The question is which of 12 crystals of three elements has a minimum direct gap of 1.959 eV, within 0.200 eV. I answer it by calculating the candidates one after another with HSE06@PBE in GPAW. The crystal structures used here had already been relaxed with PBEsol before I ran these calculations.

The candidates are listed below with their known values of mean atomic mass.

| candidate | mean atomic mass (u) |
|---|---|
| GaAl3As4 (I-42m) | 56.29 |
| In3Br2Cl (P-6m2) | 89.95 |
| YAlO3 (R-3c) | 32.78 |
| MgHg2Te3 (I-4m2) | 134.71 |
| Y2Ge2O7 (C2/m) | 39.55 |
| Sr2SbCl (P3m1) | 83.11 |
| MgGeN2 (Pna2_1) | 31.24 |
| LiNbO3 (R3m) | 29.57 |
| Si2P2O (Cmc2_1) | 26.82 |
| Ca6ZrO8 (Fm-3m) | 30.65 |
| Si3SnO8 (P3m1) | 27.58 |
| Li2Sn2O5 (Ccc2) | 36.81 |

I used a trend from earlier results for crystals of three elements. Those with a higher mean atomic mass mostly have a smaller minimum direct gap.

First I calculated Li2Sn2O5, and the minimum direct gap is 3.584 eV.

The value is above the target. I therefore chose GaAl3As4, with its higher mean atomic mass of 56.29 u, and got 2.088 eV.

This is the crystal I was looking for, so the search ends after two runs.